Among 10 crystals that contain hydrogen, we look for one with a density within 0.100 g/cm³ of 5.061 g/cm³. Calculations with PBEsol in GPAW are run for one candidate at a time.

The following table gives the known mean atomic mass for each candidate.

| candidate | mean atomic mass (u) |
|---|---|
| MgZnAg2H6 (Fm-3m) | 31.1 |
| Ni2HN (P-4m2) | 33.1 |
| TiH2 (I4/mmm) | 16.6 |
| ZrZnH6 (R-3m) | 20.3 |
| SrCuH3 (cubic perovskite) | 30.8 |
| NaH (P6_3/mmc) | 12.0 |
| ZrH2 (I4/mmm) | 31.1 |
| TiH2 (fluorite) | 16.6 |
| GaBiTe2H2 (Pmm2) | 89.3 |
| KAl2TlH8 (Cmmm) | 25.5 |

The choice is guided by earlier results for crystals that contain hydrogen, in which a higher mean atomic mass mostly comes with a higher density.

The search starts with GaBiTe2H2, which gives 7.092 g/cm³. Too high. A lower mean atomic mass should help, so the next candidate is MgZnAg2H6, with a mean atomic mass of 31.1 u. It gives 5.273 g/cm³. A linear estimate based on the last two results points to a mean atomic mass of about 24.3 u. We take KAl2TlH8, whose mean atomic mass of 25.5 u is closest among those left, and get 3.764 g/cm³. The linear estimate from the last two results is a mean atomic mass of about 30.3 u. Of the crystals left, SrCuH3, at 30.8 u, is nearest, and it gives 5.010 g/cm³. The search is therefore complete after four runs, and this crystal is the answer.